Choice of biaxial strain in the (100) plane for a set in-plane stress of HfTi2NbSi4 (Pmmm)

This entry seeks the biaxial strain in the (100) plane at which HfTi2NbSi4 (Pmmm) has an in-plane stress of −1.206 GPa. A deviation of 0.300 GPa is accepted. The runs use PET-OMat-S in UPET. Each run must use one of the settings -1.6, -0.8, +0.8 and +1.6 %.

A first calculation at +0.8 % yields 1.504 GPa. The result up to now is too high. The relevant fact is that more stretching needs more tensile stress. This points toward −1.6 %. At −1.6 % the value is −2.629 GPa. The last two runs define a straight line. It meets the target at about −0.77 %. At −0.8 %, the nearest setting, the value is −1.275 GPa. The result matches the target of −1.206 GPa within the tolerance. The search stops after three runs.